A target elastic constant C44 among crystals of space group P-6m2

The search here runs through 11 crystals of space group P-6m2, looking for an elastic constant C44 of 35.7 GPa within 8.0 GPa. Each candidate is calculated in turn with PBEsol, using VASP. Previous calculations supply the mean nearest-neighbour distance for all of the candidates, collected here.

| candidate | mean nearest-neighbour distance (Å) |
|---|---|
| Ba3Te2Se | 3.41 |
| CsSr2AsI2 | 3.35 |
| Zn3Pt | 2.65 |
| Ta2NbN3 | 2.21 |
| CsZnP | 2.80 |
| TaMo2CN2 | 2.18 |
| SrCaO2 | 2.45 |
| Mg5HgO6 | 2.06 |
| Ag3Pd | 2.81 |
| MgSnSe2 | 2.78 |
| MgCdSe2 | 2.63 |

Previous results offer a hint for crystals of space group P-6m2: where the mean nearest-neighbour distance is larger, the elastic constant C44 is mostly lower.

The search starts with Mg5HgO6, which gives 54.7 GPa. Since the value is above the target, TaMo2CN2 follows, its mean nearest-neighbour distance of 2.18 Å being larger. It returns 221.7 GPa. Against expectation, TaMo2CN2 lands further from the target. Clearly mean nearest-neighbour distance alone does not decide the outcome, and the search continues. Since the value is above the target, Ba3Te2Se follows, its mean nearest-neighbour distance of 3.41 Å being larger. It returns 21.0 GPa. A linear estimate aims at a mean nearest-neighbour distance of about 3.32 Å, and CsSr2AsI2, at 3.35 Å, is the nearest candidate remaining. It gives 14.5 GPa. The result for CsSr2AsI2 moved away from the target, against the rule of thumb, so mean nearest-neighbour distance is not all that counts. The search goes on. Since the value is below the target, Ag3Pd follows, its mean nearest-neighbour distance of 2.81 Å being smaller. It returns 32.4 GPa. This crystal fits, and the search ends here.